The biaxial strain in the (100) plane that gives HfSeS (P2/m) a chosen density

At which biaxial strain in the (100) plane does the density of HfSeS (P2/m) reach 6.82 g/cm³? A deviation of 0.01 g/cm³ is allowed. The runs use PBE+D3(BJ) in GPAW 26.7.0. The settings at which a calculation may be performed are restricted to 0, +0.75, +1.5 and +2.25 %.

A first calculation at 0 % gives 6.99 g/cm³.

So far the result was too high. It is known that stretching a crystal usually lowers its density. That pointed to +1.5 % as the next setting. The run gave 6.82 g/cm³.

The run at +1.5 % gives 6.82 g/cm³. This meets the target of 6.82 g/cm³. The search took two runs.